Searching crystals of space group R-3m for a target elastic constant C12

Target: an elastic constant C12 of 29.7 GPa, within 1.0 GPa, from a pool of 9 crystals of space group R-3m. Each run covers one candidate, using PBE+D3(BJ) in the unnamed code.

The table below lists the volume per atom for each candidate, as known from earlier calculations.

```
candidate  volume per atom (Å³)
GaS                      21.585
Bi2Te2S                  30.636
Bi4Te3Se3                30.776
MnPbI4                   36.543
InP                      25.740
AlP                      20.811
Bi3SbS6                  25.036
Ta2W2O11                 15.823
ZnCl2                    21.382
```

Among crystals of space group R-3m, a larger volume per atom has mostly gone with a lower elastic constant C12 in earlier results, and the search uses this as a guide. A first run on MnPbI4 yields 13.3 GPa. With the result too low, we turn to Bi2Te2S, which has a smaller volume per atom (30.636 Å³). Result: 20.8 GPa. The linear estimate from the last two results is a volume per atom of about 23.626 Å³. Bi3SbS6, with 25.036 Å³, is nearest among those left and gives 27.4 GPa. A linear estimate based on the last two results gives a volume per atom of about 23.084 Å³. Of the remaining crystals, GaS is closest at 21.585 Å³, and its result is 29.1 GPa. This crystal is the one sought, so the search ends after four runs.